## Finding the biaxial strain in the (110) plane that gives GaSb (zinc blende) a chosen density

This part searches for a value of the biaxial strain in the (110) plane that brings the density of GaSb (zinc blende) to 5.37 g/cm³. Results within 0.01 g/cm³ count as a match. The method is PBE+D4, and the program is CP2K. We were limited to runs at 0, +0.8, +1.6 and +2.4 %.

A first run is made at 0 %. It gives 5.49 g/cm³. So far the result is too high. Since stretching a crystal usually lowers its density, the next setting should be +1.6 %. The run with +1.6 % gives 5.37 g/cm³. This result is within the tolerance of the target. The search ends here.